AlWO4 (Cmmm), volume per atom. Want 9.7 Å³, within 0.4 Å³. Will scan share of O replaced by S. PBEsol calculations in the unnamed plane-wave code. We can compute at 0, 12.5, 62.5 and 100 % and at no other settings.

At 12.5 % the value is 11.1 Å³.

Too high. Probe at 62.5 % to find the direction. It gives 14.9 Å³.

Direction was wrong. Other side, 0 %, gives 9.9 Å³.

The result is within the tolerance. The search is finished after three runs.

Run list, oldest first:

| share replaced (%) | volume per atom (Å³) |
|---|---|
| 12.5 | 11.1 |
| 62.5 | 14.9 |
| 0 | 9.9 |